Choosing the pressure for a set mean nearest-neighbour distance in La (bcc)

The task is to find the pressure at which La (bcc) has a mean nearest-neighbour distance of 3.56 Å, within 0.01 Å. The calculations use PBE in CP2K. Runs are possible only at 0, 1, 2 and 4 GPa.

The first run is at 0 GPa and gives 3.71 Å.
So far the value is too high. It is known that pressure usually brings the atoms closer together. This points to 2 GPa as the next setting. The result is 3.63 Å.
A linear estimate from the last two runs puts the target at about 3.7 GPa. The closest setting on offer is 4 GPa. It gives 3.56 Å.
This is within the tolerance. The search ends.

Below is every run from this search, earliest first.

```json
[
  {"pressure (GPa)": 0, "mean nearest-neighbour distance (Å)": 3.71},
  {"pressure (GPa)": 2, "mean nearest-neighbour distance (Å)": 3.63},
  {"pressure (GPa)": 4, "mean nearest-neighbour distance (Å)": 3.56}
]
```